This entry searches 8 crystals of space group Amm2 for a minimum direct gap of 1.10 eV within 0.07 eV. Each candidate is calculated in turn with r2SCAN+rVV10 in VASP. Earlier calculations provide the formation energy for all candidates, as shown here.

```
candidate	formation energy (eV/atom)
RbNaTa2O6	-2.9329
PbSnS2	-0.6252
ZnSn3O4	-1.3909
Ga2PN	-0.0511
Al2B4As3N3	-0.1498
CrWO6	-1.8680
KNaTa2O6	-2.9757
CsNaTa2O6	-2.8375
```

In earlier results for crystals of space group Amm2, those whose formation energy is higher mostly have a smaller minimum direct gap. The selection follows this rule, restricted to crystals of space group Amm2. Starting with CrWO6, the calculated minimum direct gap is 1.86 eV. The next candidate, PbSnS2, has a higher formation energy of -0.6252 eV/atom and gives 1.12 eV. The result for PbSnS2, 1.12 eV, meets the target.